Tuning the lattice parameter a of ZnPb2N2 (I4/mmm) by pressure

The aim is to find the pressure at which the lattice parameter a of ZnPb2N2 (I4/mmm) reaches 3.800 Å, within 0.010 Å. This is determined by a series of PBEsol calculations in GPAW. Within this study, a crystal can be evaluated at 0, 2.5, 5 and 10 GPa only.

Starting at 0 GPa, one obtains 3.879 Å.
The result up to this point is too high. Given that pressure usually shortens the lattice parameters, the setting 5 GPa is examined next. It gives 3.745 Å.
Drawing a straight line through the two most recent points, one expects the target at roughly 2.9 GPa. The run at 2.5 GPa, the nearest available setting, gives 3.800 Å.
The result lies within the tolerance, so the search is concluded.